Using UPET 0.3.1 with PET-OMat-S, we determine the pressure at which the lattice parameter c of MoN (NiAs type) comes to 5.6853 Å, allowing a tolerance of 0.0020 Å. Runs are limited to 0, 2.5, 5, 7.5 and 10 GPa, and no intermediate settings are available.

We begin at 0 GPa, which gives 5.7170 Å. So far the value is too high. It is known that pressure usually shortens the lattice parameters. The search therefore moves to 2.5 GPa, which gives 5.7090 Å. A linear estimate from the last two results places the target near 9.9 GPa. We therefore run at 10 GPa, the closest available setting, and obtain 5.6859 Å. With this, the target of 5.6853 Å is met within the tolerance, and the search stops here.